### Selecting from crystals of space group C2/m by band gap

Out of 8 crystals of space group C2/m, one with a band gap of 1.05 eV is sought, within 0.04 eV. Each candidate is calculated in turn with revPBE in Quantum ESPRESSO. The structures were relaxed with a different method, r2SCAN, before these calculations. The candidates and their known mean atomic masses are as follows.

```
candidate  mean atomic mass (u)
Pb6SeS5                   123.5
TiTaSi4                    56.9
Mg2Mn3O8                   26.3
HfNb3N4                    64.2
HfTaSi4                    78.6
Hf6Al2CN                  115.1
Na2CO3                     17.7
Ca2Mn3O8                   28.7
```

The search relies on a trend seen in earlier results for crystals of space group C2/m. Those with a higher mean atomic mass mostly have a smaller band gap.

For a start, HfTaSi4 is taken. Its band gap is 0.00 eV.

Since the value is too low, HfNb3N4 is chosen next for its lower mean atomic mass, 64.2 u. It gives 0.00 eV.

Too low. The search moves to a lower mean atomic mass and takes Ca2Mn3O8 (28.7 u). Its result is 1.03 eV.

The result meets the target value 1.05 eV. This crystal is the one sought, found after three runs.